The aim is an effective hole mass of 0.17 mₑ (within 0.04 mₑ) among 12 crystals that contain lead. r2SCAN calculations in VASP treat one candidate at a time. For each candidate, the minimum direct gap from earlier calculations is shown below.

```
candidate                  minimum direct gap (eV)
SnPb5Te6 (C2/m)                                0.8
Nb2Pb3O8 (C2)                                  3.9
PbSe2O5 (P2_1/c)                               3.7
MgPbTeSe (R3m)                                 1.4
ZrSnPb2O6 (Cm)                                 3.1
K2SnPbCl6 (P4/mmm)                             1.5
ZnPbS2 (R3m)                                   2.1
TaAlPb2O6 (Fm-3m)                              3.2
HgPbSe2 (I4/mcm)                               0.4
KPbCl3 (cubic perovskite)                      2.5
Pb2OF2 (Cmmm)                                  2.1
TiSnPb2O6 (Fm-3m)                              3.1
```

Guided by earlier results for crystals that contain lead, in which a larger minimum direct gap mostly accompanies a larger effective hole mass, the search picks candidates accordingly. Starting with ZrSnPb2O6 yields 0.69 mₑ. A smaller minimum direct gap is needed, and K2SnPbCl6 (1.5 eV) is calculated next, returning 0.14 mₑ. Matching the target of 0.17 mₑ, this crystal is the one sought, found after two runs.